Calculations (PBEsol, Quantum ESPRESSO) are used to find at which share of Cl replaced by S the distance to the site's neighbours of YCl (sheet) equals 2.739 Å, to within 0.008 Å. The available settings are limited to 0, 5.56, 12.5 and 25 %.

Run 1, at 12.5 %: 2.589 Å. Result too low. A second setting, 5.56 %, is tested to fix the direction. It gives 2.590 Å.

Further in the same direction, at 0 %, a value of 2.743 Å is found. This is within the tolerance, and the search ends.